The aim was to identify which of 13 crystals that contain aluminium had a minimum direct gap of 5.7 eV within 0.2 eV. Candidates were calculated one after the other with PBE+D4 in CP2K. The crystal structures had been relaxed with PBE before these calculations.

The mean atomic mass, already known for every candidate, is listed in the following table.

```
candidate           mean atomic mass (u)
Al4SbAsP2 (Cm)                        46
AlInHgSe2S2 (C2)                      81
LuAlO3 (R3c)                          50
Al2O3 (R-3c)                          20
AlHO2 (Pnma)                          15
AlGa4Sb3AsP (Cm)                      78
Al6SbAsP4 (Cm)                        40
AlAs (zinc blende)                    51
AlGa4P5 (Imm2)                        46
Al5Sb2As3 (Imm2)                      60
Al3GaIn2N6 (Cm)                       39
Al2InN3 (Cm)                          35
AlN (rock salt)                       20
```

Among crystals that contain aluminium, a higher mean atomic mass had mostly gone with a smaller minimum direct gap in earlier results, and this was used to select the next candidate.

For AlInHgSe2S2, calculated first, the minimum direct gap came out as 1.3 eV. As the result was too low, Al3GaIn2N6 followed, with a lower mean atomic mass of 39 u. It gave 1.6 eV. The result fell short of the target, so a candidate with a lower mean atomic mass was calculated next. For AlHO2, with 15 u, the result was 5.6 eV. This crystal was accordingly the one sought, and no further candidates were examined after three runs.